Screening crystals that contain titanium for a given transverse speed of sound

Among 12 crystals that contain titanium, one with a transverse speed of sound of 5.0 km/s within 0.1 km/s is sought. Each candidate is calculated separately using PBEsol in the unnamed plane-wave code.

The following table gives the mean nearest-neighbour distance of every candidate. These values come from earlier calculations.

```
candidate      structure  mean nearest-neighbour distance (Å)
ZrTiSi3Ge             C2                                2.606
TiC            rock salt                                2.147
TiV3O8              C2/m                                1.903
Hf2TiCN2            P3m1                                2.201
TiVGe              P-62m                                2.534
HfTiN2               R3m                                2.012
ZrTi2NbN4         P4/mmm                                2.144
TiTaNbRu3           P4mm                                2.655
TiNbB4            P6/mmm                                1.975
Ti2Al2RhIrRu2       I4mm                                2.598
BaSrHfTiO6          Pmmm                                2.153
TiAlMoC           P6_3mc                                2.258
```

The choice was guided by earlier results for crystals that contain titanium, in which a larger mean nearest-neighbour distance mostly comes with a lower transverse speed of sound. Starting with BaSrHfTiO6, the calculated transverse speed of sound is 3.9 km/s. Because the result is too low, TiNbB4 is calculated next, as its mean nearest-neighbour distance of 1.975 Å is smaller. It gives 6.6 km/s. From the last two results, a linear estimate gives roughly 2.080 Å for the mean nearest-neighbour distance. The candidate left that comes nearest is ZrTi2NbN4 (2.144 Å). It gives 5.1 km/s. This is the crystal being searched for, and the search ends after three runs.